### Finding a crystal with a given shear modulus among crystals with the rock-salt structure

The search covers 12 crystals with the rock-salt structure, with the goal of a shear modulus of 168.5 GPa within 7.0 GPa. One candidate at a time is calculated with WC, run in SIESTA. Earlier calculations provide the mean nearest-neighbour distance for every candidate. These values are collected in the following table.

| candidate | mean nearest-neighbour distance (Å) |
|---|---|
| CdTe | 2.99 |
| BN | 1.75 |
| ZrAs | 2.71 |
| CsH | 3.13 |
| VN | 2.05 |
| NiO | 2.07 |
| LaS | 2.92 |
| SnO | 2.53 |
| ScN | 2.24 |
| RbH | 2.97 |
| NbN | 2.20 |
| HfC | 2.31 |

In earlier results for crystals with the rock-salt structure, candidates with a larger mean nearest-neighbour distance have mostly had a lower shear modulus. This is used here to narrow the choice.

1. The search starts with BN. Its calculated shear modulus is 345.1 GPa.
2. As the result exceeds the target, we turn to a crystal with a larger mean nearest-neighbour distance, namely SnO (2.53 Å), which yields 30.9 GPa.
3. A straight line through the last two results puts the target at a mean nearest-neighbour distance of about 2.19 Å. Of the crystals left, NbN comes nearest (2.20 Å), and it gives 131.9 GPa.
4. A straight line through the last two results puts the target at a mean nearest-neighbour distance of about 2.08 Å. Of the candidates left, NiO (2.07 Å) comes nearest, and it gave 57.4 GPa.
5. The result for NiO moved away from the target, contrary to the rule of thumb, so the mean nearest-neighbour distance is evidently not all that counts. The search continues. As the result falls short of the target, we turn to a crystal with a smaller mean nearest-neighbour distance, namely VN (2.05 Å), which yields 170.7 GPa.

Its result matches the target of 168.5 GPa within the tolerance, so the search stops after five runs with this crystal.